At which biaxial strain in its plane does the film height of ScNb2InSe4S4 (single layer) reach 3.043 Å, within 0.004 Å? We answer this with rVV10 calculations in the unnamed code. Calculations are available only at 0, +1, +2 and +4 %.

The run at +1 % returns 3.106 Å. Too high, but the trend is not yet known. A second run at +2 % yields 3.079 Å. Linear estimation puts the target at about +3.3 %. The nearest setting available is +4 %, giving 3.041 Å. With this result within tolerance, the search for 3.043 Å ends.